### Which of the crystals that contain copper reaches the wanted mean nearest-neighbour distance?

We search 16 crystals that contain copper for one with a mean nearest-neighbour distance of 2.384 Å, within 0.020 Å, and calculate each candidate in turn with PET-MAD-S 1.6 in UPET. The table lists the mean atomic mass of each candidate, which is already known.

\begin{tabular}{lrr}
\hline
candidate & structure & mean atomic mass (u) \\
\hline
Al2Cu3Rh3 & R-3m & 69.2 \\
Cu3AgHg2Sn2Te8 & C2 & 122.4 \\
InCu & R-3m & 89.2 \\
Al6Cu2Ru & Cmmm & 43.3 \\
Cu3I2Br & Cc & 87.4 \\
CdCu2SnSe2S2 & Fmm2 & 72.5 \\
Zn2Cu2SiSn3P8 & C2 & 55.6 \\
RbY2CuS4 & Cmcm & 56.9 \\
MgCu2Se2 & P-4m2 & 61.9 \\
CuAu2Sn3 & C2/m & 135.6 \\
CuGePS & R3m & 49.8 \\
ScCuSe2 & I4\_1/amd & 66.6 \\
GaCuSi & P4/nmm & 53.8 \\
ZrCu2P2 & P-3m1 & 56.1 \\
Ti4Cu3Ag & Amm2 & 61.2 \\
Al2NiCu & Imm2 & 44.1 \\
\hline
\end{tabular}

Earlier results for crystals that contain copper show that those with a higher mean atomic mass mostly have a larger mean nearest-neighbour distance. We use this to guide the choice.

The first candidate is CuGePS, and its mean nearest-neighbour distance comes out as 2.216 Å. Too low, so we pick Cu3I2Br, with a higher mean atomic mass of 87.4 u, and get 2.511 Å. Fitting a straight line to the last two results gives about 71.2 u for the mean atomic mass. The closest candidate left is CdCu2SnSe2S2 (72.5 u), which yields 2.389 Å. This is the crystal we look for, and no further candidates are needed.